## Screening crystals of space group P4/mmm by shear modulus

The search covers 13 crystals of space group P4/mmm and seeks a shear modulus of 19.43 GPa, within 4.00 GPa. Each step is one PBE calculation in VASP.

Table: mean nearest-neighbour distance for each candidate, from earlier calculations.

| candidate | mean nearest-neighbour distance (Å) |
|---|---|
| ZrSnPb2O6 | 2.237 |
| Sc2PBrCl2 | 2.566 |
| CsRbCl2 | 3.532 |
| TaRuC2 | 2.199 |
| MgZnTe2 | 2.934 |
| K2ClF | 3.009 |
| Ba2CaPbO | 2.852 |
| Al2RhRu | 2.598 |
| WSiGe | 2.648 |
| Cs2GePbCl6 | 2.939 |
| BaSrF4 | 2.598 |
| Sc2PI3 | 2.834 |
| GaInS2 | 2.742 |

Since earlier results for crystals of space group P4/mmm mostly pair a larger mean nearest-neighbour distance with a lower shear modulus, the search is guided by the mean nearest-neighbour distance.

The search starts with WSiGe, which gives 156.97 GPa. The result is above the target. A larger mean nearest-neighbour distance is needed, so CsRbCl2 (3.532 Å) comes next and gives 7.59 GPa. To raise the result, the next crystal has a smaller mean nearest-neighbour distance: K2ClF, 3.009 Å, giving 11.43 GPa. Since the value is too low, the next candidate has a smaller mean nearest-neighbour distance: Cs2GePbCl6, with 2.939 Å. Result: 11.00 GPa. Against the rule of thumb, the result for Cs2GePbCl6 lies further from the target. Mean nearest-neighbour distance alone does not decide the outcome, and the search goes on. To raise the result, the next crystal has a smaller mean nearest-neighbour distance: Ba2CaPbO, 2.852 Å, giving 24.77 GPa. By a straight line through the last two points, the target lies near a mean nearest-neighbour distance of 2.886 Å. MgZnTe2, with 2.934 Å, comes closest and gives 21.17 GPa. The search is over: this is the crystal sought. Total: six runs.